# Selecting from crystals that contain nickel a crystal with a wanted volume per atom

Exercise: which of 13 crystals that contain nickel has a volume per atom of 10.23 Å³, within 0.30 Å³? The volume per atom is calculated with HISS in the unnamed plane-wave code, one candidate at a time. For each candidate, the mean atomic mass is given:

```
candidate   structure  mean atomic mass (u)
NiO              R-3m                  37.3
NiAuPd4Sn2       Pmmm                 114.8
TaAlNi2       Heusler                  81.3
NiCuPd4Sn2       Pmmm                  98.2
NiSn        CsCl type                  88.7
Ni4Sn2BiSb     I4/mmm                 100.4
InNi4Sn2Sb     I4/mmm                  88.6
AlNi2Ge        P4/mmm                  54.2
Ni4CuSn2Sb     I4/mmm                  82.2
In2Ni2SnSb      P-4m2                  97.9
AlNi        CsCl type                  42.8
Fe2NiPt5       I4/mmm                 143.2
Y2NiO4         I4/mmm                  42.9
```

Guide: in earlier results for crystals that contain nickel, the volume per atom is mostly larger where the mean atomic mass is higher. Calculating In2Ni2SnSb first yields a volume per atom of 19.46 Å³. To bring the value down, we choose a lower mean atomic mass. NiO has 37.3 u and gives 9.02 Å³. By a straight line through the last two points, the target needs a mean atomic mass near 44.3 u. Y2NiO4, with 42.9 u, is closest among the rest and yields 11.79 Å³. Too high, so the next pick has a lower mean atomic mass: AlNi, 42.8 u, giving 11.62 Å³. The results so far and the rule guiding the search place the mean atomic mass of the wanted crystal between 37.3 u and 42.8 u. No untried candidate lies in this range, so the search ends without a match. The closest result was that of NiO, at 9.02 Å³.